Finding the pressure that gives CF4 (C2/c) a chosen band gap

The question is which pressure brings the band gap of CF4 (C2/c) to 10.778 eV, within 0.020 eV. Calculations with r2SCAN+D3(BJ) in the unnamed plane-wave code answer it. The available settings are 0, 0.5, 1 and 1.5 GPa. No others can be run.

Starting at 0 GPa yields 10.472 eV. The first setting lay at the edge of the range. The resulting value was too low. The search could only continue in one direction. It continued with 0.5 GPa. The value there is 10.600 eV. A straight line through the last two results points to roughly 1.20 GPa. The next run uses 1 GPa, the nearest setting. It yields 10.703 eV. A straight line through the last two runs reaches the target near 1.36 GPa. The nearest available setting is 1.5 GPa. It gives 10.790 eV. The result lies within the tolerance. No further runs are needed.